The aim of this part of the work was to locate the pressure for which the minimum direct gap of Sc3GaO6 (R3) equals 8.026 eV within a tolerance of 0.010 eV. The calculations were carried out with GLLB-SC in GPAW 26.7.0. The crystal structures used in these calculations had been relaxed beforehand with LDA. Since runs are possible only at 0, 4, 8 and 12 GPa, the answer is restricted to these values.

We began at 8 GPa, where the calculation yields 7.958 eV. This value is too low, and since a single run does not show in which direction to proceed, a second calculation was performed at 0 GPa, giving 7.777 eV. The straight line defined by the last two results crosses the target at approximately 11.0 GPa, so the next run was made at 12 GPa, the nearest available setting. It yields 8.020 eV. This value lies within the tolerance, so the search was complete after three runs.